This brief looks for the isotropic strain at which TiSi2 (Fddd) has a pressure of −4.7 GPa, to within 2.0 GPa. The calculations use r2SCAN and are run with the unnamed code. For reference, the available settings are -5.29, -2.69, +0.86, +2.66 and +4.09 %, and no others.

Starting at +2.66 %, the calculation gives −10.0 GPa. The value so far is too low. Since compressing the lattice raises the pressure, the next run moves to −2.69 %, which gives 14.7 GPa. A linear estimate from the last two runs puts the target near +1.5 %. The closest setting that can be used is +0.86 %, and it gives −3.7 GPa. With this, the target of −4.7 GPa is reached within the tolerance, and no further runs are needed.